## Search over thickness of a film with (110) faces for the target mean nearest-neighbour distance of AlIr (CsCl type)

This entry tracks a search for the thickness of a film with (110) faces that brings the mean nearest-neighbour distance of AlIr (CsCl type) to 2.5869 Å, within 0.0010 Å, using MACE-MPA-0 calculations in MACE. Bear in mind that we can only look at 4.2, 6.3, 8.4 and 10.5 Å, since those are the settings for which runs can be done here.

Starting from 10.5 Å, the first result is 2.5636 Å. The first run sat at one end of the available settings and its value came out too low. That leaves only the settings on one side, so the next run uses 6.3 Å, which gives 2.5752 Å. Still short of the target, though in the right direction. A run further along, at 4.2 Å, yields 2.5866 Å. That is close enough to the target of 2.5869 Å, and the search ends.

All runs mentioned so far are collected in the following table, in the order they were carried out.

| thickness (Å) | mean nearest-neighbour distance (Å) |
|---|---|
| 10.5 | 2.5636 |
| 6.3 | 2.5752 |
| 4.2 | 2.5866 |